# Screening crystals of space group C2/m by band gap

The task is to find, among 9 crystals of space group C2/m, a crystal whose band gap is 4.52 eV within 0.20 eV. The calculations use LAK in VASP. They are done one candidate at a time. Structure relaxation was done separately, with PBEsol.

We already know the mean atomic mass of every candidate. It is listed below:

| candidate | mean atomic mass (u) |
|---|---|
| WSi2GeO8 | 37 |
| AlGaO3 | 29 |
| WP2 | 82 |
| Al5NiCu2Rh2 | 53 |
| BaNi2GeAs | 80 |
| SiGeSn | 73 |
| Ta2Nb2VN5 | 67 |
| Zn2SbAsO7 | 40 |
| ScGaO3 | 33 |

We know something from earlier results. In crystals of space group C2/m, the band gap is mostly smaller when the mean atomic mass is higher. The search uses this. The search begins with Al5NiCu2Rh2, which gives 0.00 eV. The last result is too low. So the next candidate has a lower mean atomic mass: AlGaO3, at 29 u. It gives 4.46 eV. That crystal meets the target of 4.52 eV. The search ends after two runs.